Among 13 crystals that contain gallium, we look for one with an effective electron mass of 0.15 mₑ, within 0.02 mₑ, calculating the effective electron mass with PBEsol in SIESTA 5.4.2 for one candidate at a time.

For reference, the table below lists the minimum direct gap of each candidate, taken from earlier calculations.

| candidate | structure | minimum direct gap (eV) |
|---|---|---|
| YGaIn2O6 | R3 | 2.326 |
| YGaN2 | P-4m2 | 1.748 |
| AlGa2As3 | I-4m2 | 0.855 |
| Zn2GaAgS4 | Pmn2_1 | 1.684 |
| MgGaInTe4 | I-4 | 1.254 |
| LaYGa2O6 | P4/mmm | 3.483 |
| AlGaCu2O4 | R-3m | 2.062 |
| Cs2LiGaCl6 | P4/mmm | 0.912 |
| ScGaN2 | R-3m | 2.857 |
| ScGaO3 | R3c | 3.780 |
| MgGa4CdO8 | F-43m | 2.225 |
| GaInCdTe4 | I-4 | 0.989 |
| AlGaIn2N4 | P3m1 | 0.696 |

We are guided by earlier results for crystals that contain gallium, in which a larger minimum direct gap mostly came with a larger effective electron mass. We begin with AlGaCu2O4, whose effective electron mass comes out at 0.51 mₑ. This is too high, so we turn to a crystal with a smaller minimum direct gap: AlGaIn2N4, whose minimum direct gap is 0.696 eV. It gives 0.10 mₑ. From a linear estimate based on the last two results, the target corresponds to a minimum direct gap near 0.863 eV. The closest remaining candidate is AlGa2As3 (0.855 eV), which yields 0.05 mₑ. Against expectation, the value for AlGa2As3 moved away from the target, so the minimum direct gap is only part of the picture. We continue nonetheless. Since the value is too low, the next candidate should have a larger minimum direct gap. We chose MgGaInTe4, with 1.254 eV, and found 0.12 mₑ. Following a straight line through the previous two results, the target lies at a minimum direct gap of about 1.425 eV. We therefore take Zn2GaAgS4, whose minimum direct gap of 1.684 eV is closest among the rest, and obtain 0.15 mₑ. This is close enough to 0.15 mₑ to satisfy the tolerance, and we take this crystal as the result.